The task is to find which of 9 crystals of space group R3 has a minimum direct gap of 6.127 eV, within 0.100 eV. We calculate the minimum direct gap one candidate at a time with PBE0@PBE in GPAW 26.7.0. These calculations use structures previously relaxed with PBEsol. We have the mean atomic mass for all candidates in advance, as listed here.

| candidate | mean atomic mass (u) |
|---|---|
| Lu2AlGaO6 | 54.26 |
| Al3GaSe6 | 62.45 |
| MgCdSn2O6 | 47.01 |
| Li2ZrMoO6 | 29.70 |
| Al2GaInS6 | 43.09 |
| CdPO3 | 38.28 |
| Mg2SiSnO6 | 29.14 |
| Al3GaO6 | 24.67 |
| Al3GaS6 | 34.30 |

Earlier results show a trend within crystals of space group R3. A higher mean atomic mass mostly comes with a smaller minimum direct gap, which points to the next candidate.

The search begins with CdPO3. Its minimum direct gap comes out at 3.330 eV. That is too low, so the next candidate has a lower mean atomic mass: Mg2SiSnO6, at 29.14 u. It gives 6.109 eV. This crystal meets the target of 6.127 eV, so the search ends after two runs.